# Screening crystals that contain iridium by band gap

We ask which of 13 crystals that contain iridium has a band gap of 1.44 eV, within 0.07 eV. We compute the band gap for one candidate at a time with HSE06 in VASP.

Earlier calculations give the volume per atom of each candidate, as listed below.

```json
[
  {"candidate": "Al2Ir", "structure": "antifluorite", "volume per atom (Å³)": 16.683},
  {"candidate": "TiIrAs", "structure": "half-Heusler", "volume per atom (Å³)": 16.880},
  {"candidate": "Al2PtIr", "structure": "Heusler", "volume per atom (Å³)": 13.905},
  {"candidate": "AuIrS2", "structure": "R-3m", "volume per atom (Å³)": 19.234},
  {"candidate": "MgZrAlIr", "structure": "F-43m", "volume per atom (Å³)": 16.414},
  {"candidate": "AlIr", "structure": "CsCl type", "volume per atom (Å³)": 13.332},
  {"candidate": "TaIrGe", "structure": "half-Heusler", "volume per atom (Å³)": 17.733},
  {"candidate": "HfIrAs", "structure": "half-Heusler", "volume per atom (Å³)": 18.548},
  {"candidate": "RhIr3Sb4Se4", "structure": "R3", "volume per atom (Å³)": 19.724},
  {"candidate": "AuIrSe2", "structure": "R-3m", "volume per atom (Å³)": 22.250},
  {"candidate": "TaIrSn", "structure": "half-Heusler", "volume per atom (Å³)": 19.614},
  {"candidate": "TaIrSi", "structure": "half-Heusler", "volume per atom (Å³)": 17.116},
  {"candidate": "Al4CuIr", "structure": "P4/mmm", "volume per atom (Å³)": 16.471}
]
```

The choice of candidates follows a trend in earlier results for crystals that contain iridium. There, a larger volume per atom mostly comes with a larger band gap. We start with TiIrAs, which gives 1.71 eV. Since the value is above the target, we try MgZrAlIr, with a smaller volume per atom of 16.414 Å³. This gives 1.46 eV. This crystal is therefore the one sought, and the search ends.